Reaching a chosen strain normal to the plane in TiH2 (I4/mmm) by adjusting biaxial strain in the (001) plane

For TiH2 (I4/mmm), we search for the biaxial strain in the (001) plane that yields a strain normal to the plane of 3.8 %, allowing a deviation of 0.3 %. Each trial is a calculation with PET-OMAD-S in UPET 0.3.1. For this question we are restricted to runs at -1.6, -0.8, +0.8 and +1.6 %.

A first calculation at −0.8 % returns 1.8 %. The result up to this point is too low. It is known that a crystal that is stretched in a plane usually gets thinner across it, so the setting has to be shifted accordingly, and with −1.6 % the calculation gives 3.7 %. This lies within the tolerance of the target, so the search ends here.